### Adjusting share of F replaced by Br to reach a chosen Debye temperature in RbF (rock salt)

This search looks for the share of F replaced by Br at which RbF (rock salt) reaches a Debye temperature of 230.31 K, within 5.00 K. I ran the calculations with PBEsol in VASP 6.6.1. Only the settings 0, 25, 75 and 100 % are open to me for calculations.

I began with a run at 75 %, which gave 150.85 K. The value is below the target. To find the direction, I tried 25 %, which gave 189.48 K. The direction was right, the step too small. At 0 % I obtained 228.47 K. The result lies within the tolerance of the target, so no further runs are needed.